Our aim is a minimum direct gap of 3.059 eV for Al4N3F3 (C2), within 0.010 eV, by choosing the biaxial strain in the (001) plane. We find the right setting through PBE calculations done with SIESTA. Calculations can be run only at the settings -2, -1, 0, +1 and +2 %.

Our starting point is −2 %. There the result is 3.112 eV. Too high at the first, end-of-range setting. That leaves settings on one side only. The next, −1 %, gives 3.056 eV. This value is close enough to the target, so the search is finished.